I want to find, among 12 crystals that contain carbon, one with an elastic constant C33 of 511.8 GPa, within 10.0 GPa. I compute the candidates one after another with PET-OMAD-S in UPET 0.3.1.

Known values of the formation energy, from earlier calculations, for each candidate:

<table>
<tr><th>candidate</th><th>formation energy (eV/atom)</th></tr>
<tr><td>VWC (I-4m2)</td><td>−0.21</td></tr>
<tr><td>Ta2PC (P6_3/mmc)</td><td>−0.84</td></tr>
<tr><td>SrZrB4C4 (P4/m)</td><td>−0.29</td></tr>
<tr><td>Si5GeC4 (R3m)</td><td>−0.03</td></tr>
<tr><td>HfV5CN5 (P3m1)</td><td>−1.17</td></tr>
<tr><td>Ti2NbCN2 (I4mm)</td><td>−1.43</td></tr>
<tr><td>Hf2SiC (P4/mmm)</td><td>−0.41</td></tr>
<tr><td>GeSn2C2 (R3m)</td><td>0.56</td></tr>
<tr><td>Hf6NbC4N3 (R3m)</td><td>−1.33</td></tr>
<tr><td>TaW5CN5 (P3m1)</td><td>−0.16</td></tr>
<tr><td>HfTi2SiC4 (P3m1)</td><td>−0.12</td></tr>
<tr><td>Ta2WSi3C6 (P3m1)</td><td>0.12</td></tr>
</table>

Earlier results for crystals that contain carbon show that those with a higher formation energy mostly have a lower elastic constant C33. I use this to guide the choice of the next candidate.

I start with Ta2WSi3C6. Its elastic constant C33 comes out as 380.3 GPa.

With the result below the target, I go to a lower formation energy and calculate Hf2SiC (−0.41 eV/atom). It gives 396.4 GPa.

Too low. The next candidate has a lower formation energy: Ta2PC (−0.84 eV/atom). The result is 376.1 GPa.

The result for Ta2PC moved away from the target, against the rule of thumb. The formation energy is clearly not all that counts. I continue the search. With the result below the target, I go to a lower formation energy and calculate Ti2NbCN2 (−1.43 eV/atom). It gives 516.6 GPa.

With this crystal the target is met, and I end the search after four runs.